The minimum direct gap of films with (010) faces: a targeted search

This protocol describes a search through 14 films with (010) faces for a minimum direct gap of 1.391 eV, within 0.080 eV. The candidates are calculated one by one with GPAW 26.7.0 at the LDA level.

Previous calculations provide the mean nearest-neighbour distance of all candidates, and we summarise them in the table that follows.

| candidate | crystal structure | film | mean nearest-neighbour distance (Å) |
|---|---|---|---|
| ZnCd2SeS2(010) | Cm | 4.0 Å | 2.3096 |
| Ga3AsP2(010) | Imm2 | 11.7 Å | 2.3544 |
| Al2In2As3P(010) | Cm | 8.2 Å | 2.4312 |
| BaSnS2(010) | P2_1/c | 17.8 Å | 2.6643 |
| MgZn2S3(010) | Cm | 17.2 Å | 2.2911 |
| PdPtSe2S2(010) | P2_1/c | 5.6 Å | 2.2632 |
| ZrHfO4(010) | Pmmn | 5.3 Å | 2.0558 |
| SiSe2O6(010) | P2_1/c | 6.5 Å | 1.7583 |
| Ga3AlAs4(010) | Cm | 7.9 Å | 2.4108 |
| BiSeI(010) | Pnma | 6.3 Å | 2.7847 |
| In3As2P(010) | Imm2 | 6.3 Å | 2.5565 |
| Al2GaP3(010) | Imm2 | 17.5 Å | 2.3397 |
| GeSnS2(010) | Cm | 5.8 Å | 2.4156 |
| Sc2GeTe3Se(010) | Imm2 | 5.7 Å | 2.6712 |

Earlier results for films with (010) faces show that those with a larger mean nearest-neighbour distance mostly have a smaller minimum direct gap. This guides the choice of the next candidate.

We begin with BiSeI(010). Result: 1.260 eV. We are below the target and go to a smaller mean nearest-neighbour distance: the calculation for Sc2GeTe3Se(010), with a mean nearest-neighbour distance of 2.6712 Å, yields 0.880 eV. Sc2GeTe3Se(010) does not follow the rule of thumb: its result lies further from the target. This shows that the mean nearest-neighbour distance is not all that matters. The search continues. We are below the target and go to a smaller mean nearest-neighbour distance: the calculation for Al2In2As3P(010), with a mean nearest-neighbour distance of 2.4312 Å, yields 1.424 eV. This value matches the target of 1.391 eV, so the crystal is the one sought, and we stop here.